The task is to find, among 11 crystals that contain sulfur, one with a minimum direct gap of 2.0 eV, give or take 0.1 eV. Each candidate is calculated in turn with r2SCAN+rVV10 in VASP. These calculations start from structures relaxed with r2SCAN. For every candidate, the mean atomic mass is already known:

```
candidate,mean atomic mass (u)
GeSnSeS (R3m),76
Cd5TeSe2S2 (I-4m2),91
ZrHfSn2S8 (C2/m),64
In4TeSe2S (Cm),97
InAgS2 (I-42d),72
Ag3PS4 (Pmn2_1),60
AlGaIn2S6 (P1),52
Mg2SeS (P4/mmm),40
HfSnS4 (I-4),71
LaSO (Cmce),62
KScPb2S6 (Amm2),69
```

Past calculations on crystals that contain sulfur point to a trend. A higher mean atomic mass mostly comes with a smaller minimum direct gap. This guides the choice of candidates.

1. First up is In4TeSe2S, with a result of 0.7 eV.
2. That is too low, so the next candidate should have a lower mean atomic mass. The choice is InAgS2, whose mean atomic mass is 72 u. It gives 0.8 eV.
3. The result falls short. We turn to a crystal with a lower mean atomic mass: AlGaIn2S6, at 52 u. Its result is 2.0 eV.

This crystal is the one the search was looking for.